### Screening crystals of space group P2_1/c for a target volume per atom

Which of these 12 crystals of space group P2_1/c has a volume per atom of 9.554 Å³, within 0.400 Å³? The volume per atom is calculated with r2SCAN in VASP, one candidate at a time.

Below is the mean atomic mass of each candidate, known beforehand.

| candidate | mean atomic mass (u) |
|---|---|
| LuScAl2O6 | 37 |
| CoSb2 | 101 |
| HfSe2 | 112 |
| HfZn2SiO6 | 43 |
| ZrGeO4 | 38 |
| NiPtAs4 | 92 |
| ZrHfO4 | 56 |
| TiGeO4 | 31 |
| Pt5Se4 | 143 |
| Pt2SiGe | 123 |
| Pd2SiGe | 78 |
| PdPtAs4 | 100 |

For crystals of space group P2_1/c, earlier results point to a simple pattern: the mean atomic mass and the volume per atom tend to rise together. A higher mean atomic mass mostly means a larger volume per atom, and the choice follows from that.

1. The search starts with ZrHfO4, which gives 12.638 Å³.
2. That is above the target. Next comes TiGeO4, with a lower mean atomic mass of 31 u, and it gives 9.907 Å³.

So this is the crystal in question, and the search stops after two runs.